The task: find the biaxial strain in the (0001) plane at which W4TeSe7 (P3m1) has a minimum direct gap of 0.81 eV, give or take 0.02 eV. Calculations with PBE+D3(BJ), run in VASP, will answer it. In this tutorial, the only settings we can run are 0, +1, +2 and +3 %.

Our first try is at 0 %, and it gives 1.19 eV.
At this point the search has one direction open: the first run used an end setting and its value was too high. So +2 % is next, and it gives 0.93 eV.
Next, we draw a straight line through the last two points. It meets the target near +2.9 %, so we run at +3 %, the closest setting, and get 0.81 eV.
That is within the tolerance of the target, so the search is finished.